The density of CaSn3Se4 (Pm-3m) should come to 4.92 g/cm³, within 0.05 g/cm³. The share of Se replaced by S that achieves this is sought with PBEsol in VASP. At 0, 25, 50, 75 and 100 % a run is possible, and at no other setting.

Run one: 100 %, giving 4.64 g/cm³.

Already at an end of the range, the first run gave a value that is too low. That leaves settings on one side only. Next is 75 %, which gives 4.91 g/cm³. Close enough to 4.92 g/cm³. The search stops after two runs.